**Crystals that contain germanium and their minimum direct gaps: finding a match**

The goal is a minimum direct gap of 1.5 eV, with a tolerance of 0.1 eV, among 10 crystals that contain germanium. We work through them one by one with AM05 calculations in SIESTA 5.4.2. Before these calculations, the crystal structures had already been relaxed with r2SCAN.

For each candidate the mean atomic mass is already available, as listed below.

| candidate | structure | mean atomic mass (u) |
|---|---|---|
| ZnGeP2 | I-42d | 50 |
| TiSiGeO6 | P2 | 27 |
| Si3Ge11 | R3m | 63 |
| SiGeSn2O8 | I-4 | 39 |
| Zr2SiGeO8 | I-4 | 34 |
| Mg2GeSnO6 | Cc | 34 |
| SiGe2 | I4_1/amd | 58 |
| Si2Ge3Sn | Imm2 | 65 |
| HfGeO4 | Pmmn | 53 |
| ZrSi2GeO8 | P3m1 | 29 |

The choice is guided by earlier results for crystals that contain germanium, in which a higher mean atomic mass mostly came with a smaller minimum direct gap. The first candidate is SiGe2, which gives 0.6 eV. The result is below the target, so we pick a crystal with a lower mean atomic mass, namely ZnGeP2 at 50 u, and get 1.4 eV. So this crystal is the match, and the search ends after two runs.